Using r2SCAN in the unnamed plane-wave code, runs at several settings of biaxial strain in the plane normal to [111] are made until the energy above the undeformed crystal of Ge (diamond) lies within 0.7 meV/atom of 4.2 meV/atom. Results can be obtained for +0.42, +0.83, +1.25, +1.67, +2.08 and +2.5 %, and for no other settings.

The first run, at +1.67 %, gives 6.7 meV/atom. Here the value is too high. It is known that the energy rises as the crystal is deformed further, so +0.42 % is chosen next. The run gives 0.4 meV/atom. The target lies between the results at +0.42 % and +1.67 %, so +1.25 %, between the two, comes next and gives 3.8 meV/atom. That result is close enough to the target of 4.2 meV/atom, and the search stops after three runs.